**Finding a target mean nearest-neighbour distance among crystals of space group I4/mmm**

Which of these 13 crystals of space group I4/mmm has a mean nearest-neighbour distance of 1.93 Å, within 0.04 Å? Each candidate is calculated in turn, with MACE-MPA-0 in MACE. The mean atomic mass is known for all of them. It is listed below.

| candidate | mean atomic mass (u) |
|---|---|
| Co4Pd | 68.4 |
| SrMnPb2 | 139.2 |
| Mn3N2 | 38.6 |
| Sr2CuCl2O2 | 48.8 |
| ZnPb3 | 171.7 |
| Ba3Sn2O7 | 63.5 |
| Hf2Zn | 140.8 |
| Mn2FeCo5 | 57.5 |
| TiGe2 | 64.4 |
| La4InTe3 | 131.7 |
| BaNi2P2 | 63.3 |
| CuAgSn | 96.7 |
| Mn2CoNi12Pt | 66.8 |

For crystals of space group I4/mmm, a higher mean atomic mass mostly goes with a larger mean nearest-neighbour distance. We use this to pick the next candidate.

The first candidate is Mn2FeCo5. Its mean nearest-neighbour distance comes out at 2.47 Å. The last result is too high. So a crystal with a lower mean atomic mass is next: Mn3N2, with 38.6 u. It gives 1.94 Å. The result is within the tolerance. The search ends with this crystal.